## Dependence of the minimum direct gap of NaLiO (P4/nmm) on the biaxial strain in the (001) plane and choice of a working point

We look for the biaxial strain in the (001) plane that brings the minimum direct gap of NaLiO (P4/nmm) to 5.911 eV within 0.009 eV, calculating with PBE0@PBE in GPAW 26.7.0. The geometries come from a prior relaxation with PBEsol, a method other than the one used for the properties. We can perform runs at -2.4, -1.6, -0.8 and 0 %, but at no other settings.

We begin at 0 %, which yields 5.731 eV. At the outer end of the range, the first run fell short of the target. This leaves one direction open, and the protocol continues with −0.8 %. The value obtained there is 5.795 eV.

From the last two results a linear estimate of −2.25 % follows. The nearest available setting to this is −2.4 %, which gives 5.911 eV. This value satisfies the tolerance, so the protocol stops at this point.

The table below lists all runs described above, in the order in which they were carried out.

```
strain (%)  minimum direct gap (eV)
0                             5.731
−0.8                          5.795
−2.4                          5.911
```